Calculations with HSE06 in VASP 6.6.1 are used to identify, among 14 crystals of space group P-4m2, a crystal with a minimum direct gap of 1.977 eV, within 0.080 eV. Candidates are taken one at a time. Before these calculations, the structures had been relaxed with r2SCAN.

For each candidate, the mean atomic mass is known in advance. The values are:

| candidate | mean atomic mass (u) |
|---|---|
| Al5GaSb6 | 77.9 |
| Ga3AsP2 | 57.7 |
| In3CuSb2S2 | 89.5 |
| Al5GaAs6 | 54.5 |
| MgCdTe2 | 98.0 |
| YCuS2 | 54.1 |
| Cd2SeS | 84.0 |
| Al5GaP6 | 32.5 |
| GaAlAs2 | 61.6 |
| SiGeSn2 | 84.5 |
| In3CuSb2Se2 | 101.2 |
| In2SbAs | 106.6 |
| MgZn2PbTe4 | 109.1 |
| B2SbAs | 54.6 |

For crystals of space group P-4m2, a higher mean atomic mass has in earlier results usually been accompanied by a smaller minimum direct gap. The next candidate was selected accordingly.

Starting with Al5GaSb6, the calculated value is 1.610 eV. The value falls short of the target. The next candidate therefore has a lower mean atomic mass: Ga3AsP2, at 57.7 u, which gives 2.151 eV. From the last two results, a linear estimate gives a mean atomic mass of roughly 64.2 u. The nearest remaining candidate, GaAlAs2, has 61.6 u and gives 1.937 eV. Its value lies within the tolerance, and it is thus the crystal sought.